Using PBE+D3(BJ) in Quantum ESPRESSO, I calculate the mean nearest-neighbour distance of 14 crystals that contain aluminium one at a time until one reaches 1.79 Å within 0.04 Å.

For every candidate, the mean atomic mass is known in advance and given below.

| candidate | mean atomic mass (u) |
|---|---|
| AlAgSeO (R3m) | 57.5 |
| AlF3 (ReO3 type) | 21.0 |
| AlGa (CsCl type) | 48.4 |
| AlBN2 (P3m1) | 16.5 |
| AlB2N3 (P-6m2) | 15.1 |
| GaAlP2 (P-4m2) | 39.7 |
| Al5InP6 (P31m) | 36.3 |
| AlBSbP (R3m) | 47.6 |
| AlB5N6 (P-62m) | 13.8 |
| AlGa3Ag4Se4O4 (R3m) | 65.5 |
| AlB3P2N2 (Imm2) | 18.7 |
| Al3B3As2N4 (P3m1) | 26.6 |
| AlB7N8 (Cm) | 13.4 |
| NaAlBr4 (Cmmm) | 61.6 |

In earlier results for crystals that contain aluminium, the mean nearest-neighbour distance was mostly larger when the mean atomic mass was higher. This guides the search.

First I calculate AlB5N6 and get 1.49 Å.

Below the target. A crystal with a higher mean atomic mass comes next, Al3B3As2N4 with 26.6 u, giving 1.86 Å.

Linear estimate from the last two runs: a mean atomic mass of about 24.2 u. Of those left, AlF3 (21.0 u) is nearest and gives 1.81 Å.

The result lies within the tolerance, so this crystal is the one sought.